# Worked exercise: searching crystals that contain copper for a given density

We are given 11 crystals that contain copper. We look for one whose density equals 4.05 g/cm³ to within 0.20 g/cm³. Each candidate is calculated separately with PET-OMat-S in UPET. The table below gives the known mean atomic mass of every candidate.

<table>
<tr><th>candidate</th><th>structure</th><th>mean atomic mass (u)</th></tr>
<tr><td>Al3Cu2Pt</td><td>P4/mmm</td><td>67.2</td></tr>
<tr><td>ZrMnCu2</td><td>P4mm</td><td>68.3</td></tr>
<tr><td>NaHfCuSe3</td><td>Pnma</td><td>83.7</td></tr>
<tr><td>Al3Cu</td><td>Cmmm</td><td>36.1</td></tr>
<tr><td>La2Al6CuAu</td><td>P4mm</td><td>70.0</td></tr>
<tr><td>CuRu2</td><td>P4/mmm</td><td>88.6</td></tr>
<tr><td>MnCoNiCu</td><td>P4mm</td><td>59.0</td></tr>
<tr><td>NiCu4Ag3</td><td>Pmm2</td><td>79.6</td></tr>
<tr><td>CoCu2Pt3</td><td>P3m1</td><td>128.5</td></tr>
<tr><td>NaCuSe</td><td>P4/nmm</td><td>55.2</td></tr>
<tr><td>Co3Cu2</td><td>P3m1</td><td>60.8</td></tr>
</table>

Earlier results give us a guide for crystals that contain copper. The mean atomic mass and the density mostly rise together in them. So a higher mean atomic mass points to a higher density.

1. First we take ZrMnCu2. Its density is 7.44 g/cm³.
2. Too high. Next comes Al3Cu, with a lower mean atomic mass of 36.1 u. It yields 4.01 g/cm³.

That is close enough to 4.05 g/cm³. This crystal is our answer.